# What shear strain between [010] and [100] gives Zr4As5P3 (Pm) the mean nearest-neighbour distance we are after

To find the shear strain between [010] and [100] at which Zr4As5P3 (Pm) has a mean nearest-neighbour distance of 2.652 Å (within 0.001 Å), I did a series of PET-OMAD-S runs with UPET. I should mention that I'm limited to 0, +0.75, +1.5 and +2.25 %, and runs at any other setting aren't possible.

At 0 %, the starting point, the result was 2.659 Å.

The first run used a setting at one end of the range, and its result was too high. That leaves only the settings on one side, so I tried +1.5 % next, which gave 2.645 Å.

A linear estimate from the last two points puts the target at roughly +0.75 %, so the next run was at +0.75 %, the closest available setting, giving 2.652 Å.

That falls within the tolerance, so no further runs were needed.

In case it's useful, here is the full set of runs, in the order they were done.

| strain (%) | mean nearest-neighbour distance (Å) |
|---|---|
| 0 | 2.659 |
| 1.5 | 2.645 |
| 0.75 | 2.652 |